At which share of N replaced by P does the mean nearest-neighbour distance of KNaPbN2 (P-4m2) come to 2.605 Å? We accept results within 0.020 Å. The calculations use PBE in CP2K. Only the following settings are possible for the runs: 0, 25, 50 and 100 %.

At 0 %, the first run gives 2.477 Å. The search started at one end of the range, and the result was too low. That leaves only the settings on one side. I chose 50 % for the next run. The result was 2.611 Å. That is close enough to the target of 2.605 Å. The search stops here.